### Share of Te replaced by Se as a control on the mean nearest-neighbour distance of WMoTe4 (single layer)

We ask at which share of Te replaced by Se the mean nearest-neighbour distance of WMoTe4 (single layer) reaches 2.706 Å, within 0.009 Å, and answer with PBEsol calculations in VASP. Here the calculation accepts only a few settings, namely 0, 37.5, 50, 75 and 100 %.

At 100 %, our first run yields 2.520 Å. Our first choice is the setting at one end of the range, and the result is too low. Only one side is left to search. We continue with 75 %, which gives 2.552 Å. The last step goes the right way but not far enough, so we move on to 50 %. It gives 2.582 Å.

The value approaches the target but does not reach it. At 37.5 %, further along, we get 2.599 Å. The direction is right and the step too short, so we continue to 0 % and obtain 2.708 Å. This result meets the target within the tolerance, and the search ends.

For reference, the table sets out all the runs so far, from first to last.

```
share replaced (%),mean nearest-neighbour distance (Å)
100,2.520
75,2.552
50,2.582
37.5,2.599
0,2.708
```